Searching crystals that contain molybdenum for a chosen formation energy

Which of 10 crystals that contain molybdenum has a formation energy of −0.873 eV/atom, within 0.020 eV/atom? We calculate the formation energy of one candidate at a time with PBE+D3(BJ) in the unnamed code.

The following table gives the known mean atomic mass of each candidate.

| candidate | structure | mean atomic mass (u) |
|---|---|---|
| VWMo2S8 | Cm | 56.93 |
| Mo4Te3Se3S2 | P3m1 | 88.97 |
| ReMoSe4 | P-6m2 | 99.67 |
| VMoSe3S | P3m1 | 69.31 |
| MoSnSe2S2 | P3m1 | 72.79 |
| VWMo2SeO7 | Cm | 51.47 |
| Mo4Se3S5 | P3m1 | 65.08 |
| MoSeS | P3m1 | 68.99 |
| WMo2S6 | Cm | 63.12 |
| WMoSe2S2 | P3m1 | 83.64 |

In earlier results for crystals that contain molybdenum, candidates whose mean atomic mass is higher mostly have a formation energy that is higher. This guides which one the search tries.

The first candidate is WMo2S6, and its formation energy comes out at −1.000 eV/atom. Since the value lies below the target, we choose VMoSe3S for its higher mean atomic mass, 69.31 u. Its result is −0.765 eV/atom. A straight line through the last two results puts the target at a mean atomic mass of about 66.47 u. Of the remaining candidates, Mo4Se3S5 comes nearest with 65.08 u, and it gives −0.881 eV/atom. That matches the target of −0.873 eV/atom, and the search ends after three runs.